**The surface energy of films with (0001) faces: a targeted search**

Among 9 films with (0001) faces, we seek one whose surface energy equals 1.986 J/m² within 0.070 J/m². The surface energy is computed with PET-MAD-S 1.6+D3(BJ) in UPET, for a single candidate per run. Earlier calculations already give the mean nearest-neighbour distance for every candidate. These values are collected in the following table.

```
candidate,crystal structure,film,mean nearest-neighbour distance (Å)
In2S3(0001),R-3c,8.7 Å,2.5728
B6P(0001),R-3m,7.9 Å,1.7222
AlGaO3(0001),R-3,4.4 Å,1.8001
WSi2(0001),P6_222,6.6 Å,2.5469
LuF3(0001),P-3c1,3.4 Å,2.2246
Al2O3(0001),R-3c,17.5 Å,1.8191
Rh2O3(0001),R-3c,9.2 Å,1.9677
Sc2O3(0001),P-3m1,5.5 Å,2.1128
MoSn2(0001),P6_222,12.3 Å,2.7934
```

Earlier results for films with (0001) faces show that those with a larger mean nearest-neighbour distance mostly have a lower surface energy. This guides the choice of the next candidate. The first candidate is Sc2O3(0001). Its surface energy comes out as 0.883 J/m². Since we are below the target, we move to a smaller mean nearest-neighbour distance. B6P(0001), at 1.7222 Å, gives 3.394 J/m². Linear estimate from the last two points: a mean nearest-neighbour distance of about 1.9412 Å. The closest remaining candidate is Rh2O3(0001), at 1.9677 Å, and it yields 1.978 J/m². That meets the target of 1.986 J/m², so the search stops with this crystal.